# Searching crystals that contain zirconium for a target Young's modulus

Calculations with PET-OMat-S in UPET are run on one candidate at a time to find which of 12 crystals that contain zirconium has a Young's modulus of 239 GPa, within 7 GPa.

For each candidate, the formation energy is already available from earlier calculations and is collected in the table that follows.

<table>
<tr><th>candidate</th><th>structure</th><th>formation energy (eV/atom)</th></tr>
<tr><td>ZrSi7Ge3C5</td><td>Pm</td><td>0.11</td></tr>
<tr><td>Zr3Hf3AlSn</td><td>R3</td><td>-0.24</td></tr>
<tr><td>Zr3HfSi4Ge4</td><td>C222</td><td>-0.52</td></tr>
<tr><td>Zr2Nb3N5</td><td>I4/mmm</td><td>-1.27</td></tr>
<tr><td>ZrTiInC</td><td>P-6m2</td><td>-0.69</td></tr>
<tr><td>ZrPtGe2</td><td>Pmn2_1</td><td>-0.57</td></tr>
<tr><td>ZrNbSiC</td><td>R3m</td><td>-0.58</td></tr>
<tr><td>ZrTaAlC</td><td>P-3m1</td><td>-0.61</td></tr>
<tr><td>ZrMoP2</td><td>Imm2</td><td>-0.92</td></tr>
<tr><td>ZrHf3Si6Ge2</td><td>C2</td><td>-0.48</td></tr>
<tr><td>ZrNb4VN6</td><td>P3m1</td><td>-1.07</td></tr>
<tr><td>Zr2WMo3N6</td><td>P3m1</td><td>-0.70</td></tr>
</table>

Since earlier results for crystals that contain zirconium show that those with a higher formation energy mostly have a lower Young's modulus, the formation energy served as a guide in choosing the next candidate.

Calculating Zr3Hf3AlSn first yields a Young's modulus of 117 GPa. The value falls short, so ZrTiInC is calculated next, as its formation energy of -0.69 eV/atom is lower. This gives 186 GPa. A straight line through the last two results puts the target at a formation energy of about -1.04 eV/atom. Of the candidates left, ZrNb4VN6 comes closest, with -1.07 eV/atom, and gives 239 GPa. That result matches the target of 239 GPa, so this crystal is the one that was sought.